### Finding the pressure at which ScN (rock salt) reaches a target lattice parameter a

For ScN (rock salt), the aim is to find the pressure at which the lattice parameter a comes to 4.3912 Å, within 0.0060 Å, using r2SCAN calculations in VASP. Only the settings 0, 5, 10, 15 and 20 GPa were available for the runs.

With 0 GPa as the first setting, the result is 4.5100 Å. It is known that pressure usually shortens the lattice parameters. With the present value too high, the next run therefore uses 10 GPa, which yields 4.4456 Å.

Drawing a straight line through the last two results puts the target at about 18.4 GPa, so the next run is at 20 GPa, the nearest setting available. It gives 4.3911 Å. This is within the tolerance, so the search ends here.